The question was which biaxial strain in the (0001) plane gave YFe3 (R-3m) a net spin moment per atom of 1.413 μB, within 0.006 μB. It was answered with calculations using PBE in VASP. The set of settings at which runs could be made was restricted to -1.6, -0.8, 0, +0.8 and +1.6 %.

At 0 %, the first run gave 1.381 μB.

The value was below the target. Since one run gave no direction, a second run followed at +0.8 %, giving 1.412 μB.

The tolerance was met at this point, and the search ended.